The distance to the site's neighbours of NiCu (WC type) was to be brought to 2.4815 Å, within 0.0007 Å, by choice of the share of Cu replaced by Co. The runs used PBEsol in VASP 6.6.1. No runs were possible between or beyond the listed settings, which were 0, 5.56, 8.33 and 12.5 %.

The first run, at 5.56 %, gave 2.4684 Å. Too low so far. One run alone could not show the direction, and a second was made at 8.33 %, with 2.4682 Å. The direction was wrong. The next run was placed on the other side, at 0 %, and gave 2.4813 Å. This was close enough to 2.4815 Å, and the search was closed after three runs.